Which of 11 point defects in crystals that contain selenium has a change in volume per atom of −1.0 %, within 0.2 %? The change in volume per atom is calculated with r2SCAN+D3(BJ) in VASP for one candidate at a time. Listed below is the distance to the site's neighbours of each candidate, taken from earlier calculations.

| candidate | crystal structure | defect | mean distance to neighbours (Å) |
|---|---|---|---|
| NbW2MoSe8 | Pmm2 | P-doped, cell of 24 atoms | 2.403 |
| TiSe5 | Cmcm | 10% Bi | 2.910 |
| VMoTe3Se | P3m1 | Sb-doped, cell of 24 atoms | 2.739 |
| PtTeSe | C2/m | 25% In | 2.728 |
| ScAlSe3 | P3m1 | Sn-doped, cell of 35 atoms | 2.701 |
| Sb4Te5Se | R3m | S-doped, cell of 40 atoms | 2.705 |
| TaMoSeS3 | P3m1 | 8.33% As | 2.518 |
| TiSe2 | CdI2 type | Bi-doped, cell of 27 atoms | 2.930 |
| TaMoSe4 | P-3m1 | Cl-doped, cell of 36 atoms | 2.534 |
| Mg2Al2Se5 | P-3m1 | Sn-doped, cell of 36 atoms | 2.668 |
| WMo3Se4S4 | R3m | P-doped, cell of 24 atoms | 2.405 |

Since earlier results for point defects in crystals that contain selenium show a larger distance to the site's neighbours mostly going with a larger change in volume per atom, the candidates are chosen accordingly.

The first candidate is Cl-doped TaMoSe4, and its change in volume per atom comes out as −0.6 %. Since the result is too high, the next candidate has a smaller distance to the site's neighbours. This is TaMoSeS3 with 8.33% As, at 2.518 Å, and it gives 0.3 %. Against expectation, TaMoSeS3 with 8.33% As led away from the target, so factors besides the distance to the site's neighbours matter. The search continues nonetheless. Next, because the value is too high, comes P-doped NbW2MoSe8, whose distance to the site's neighbours of 2.403 Å is smaller. Its result is −0.9 %. The crystal thus meets the target within the tolerance, and the search ended.